# Finding the strain along [110] under uniaxial stress that gives Si (diamond) a chosen uniaxial stress

The question is which strain along [110] under uniaxial stress brings the uniaxial stress of Si (diamond) to 1.917 GPa, within 0.400 GPa. Runs with PBEsol in GPAW 26.7.0 are used to find it. The calculations are available only at the following settings: -2.4, -1.2, +1.2 and +2.4 %.

A first calculation is made at −1.2 %. It yields −1.929 GPa. The value obtained so far was too low. It is known that more stretching needs more tensile stress. The next run therefore used +1.2 %, on the side this points to. It gave 1.838 GPa. This value is within the tolerance. The search ends after two runs.